We want to find the biaxial strain in the (0001) plane at which ZrSiC2 (P3m1) has a minimum direct gap of 0.688 eV, within 0.060 eV. The runs are done with r2SCAN in GPAW 26.7.0. Keep in mind that calculations are available only at -4.5, -3, -1.5 and 0 %, so the answer has to be one of these settings.

We start at 0 % and obtain 1.189 eV. Result of the first run, at an extreme setting: too high. Settings on one side are therefore excluded, and -1.5 % is run next. It gives 0.873 eV.

A straight line through the last two runs reaches the target at about -2.4 %. The nearest available setting is -3 %, which gives 0.584 eV. Between -3 % and -1.5 % there is no further setting to try, and neither of them is within the tolerance of the target, which lies between their results. The best we can report is -3 %, giving 0.584 eV. If we draw a straight line between the two results, it crosses 0.688 eV near -2.5 %.

All runs discussed so far are collected below in the order in which they were made.

```
strain (%)  minimum direct gap (eV)
0                             1.189
-1.5                          0.873
-3                            0.584
```